Using PBEsol in Quantum ESPRESSO, we will search for the strain along [0001] under uniaxial stress at which the volume per atom of LiHO (R3m) comes to 7.37 Å³, allowing a deviation of 0.01 Å³. For this question, the allowed settings are -4.5, -3, -1.5 and 0 %. A run at any other setting is not possible.

The first calculation, at 0 %, gives 7.54 Å³.

So far the value is too high. Since stretching a crystal usually gives it more volume, the next setting should lie on the side this points to, so we try -1.5 %. It gives 7.45 Å³.

From the last two runs, a linear estimate puts the target at roughly -2.8 %. We take -3 %, the nearest available setting, and obtain 7.37 Å³.

Since this lies within the tolerance, no further runs are needed.